# Screening of crystals of three elements by volume per atom

This entry records a search among 12 crystals of three elements for one with a volume per atom of 16.11 Å³, to within 0.40 Å³. Candidates are calculated one after another using LDA in VASP. For all candidates, the mean atomic mass is available in advance. The values are as follows.

```
candidate                 mean atomic mass (u)
YAlN2 (I4_1/amd)                         35.98
TaRhW2 (P4/mmm)                         162.88
In2AsN (P3m1)                            79.64
NaWO3 (cubic perovskite)                 50.97
HfVO4 (P-4m2)                            48.90
TaNbC2 (Imma)                            74.47
Hf3Ge3N8 (Pm)                            61.82
Ti2TaAg3 (P4/mmm)                       100.05
Sc2GaN3 (C2/m)                           33.61
GaAlSb2 (Cm)                             85.06
FeNi2Pt (Pmmm)                           92.08
NiHO2 (Cmcm)                             22.92
```

The choice is guided by a trend seen in earlier results for crystals of three elements: where the mean atomic mass is higher, the volume per atom is mostly larger as well.

First, TaNbC2 was calculated, giving 10.85 Å³. The result falls short of the target. The next candidate is therefore Ti2TaAg3, whose mean atomic mass is higher at 100.05 u. Its result was 15.96 Å³. Ti2TaAg3 gives 15.96 Å³, which satisfies the target of 16.11 Å³. This concludes the search, which required two runs.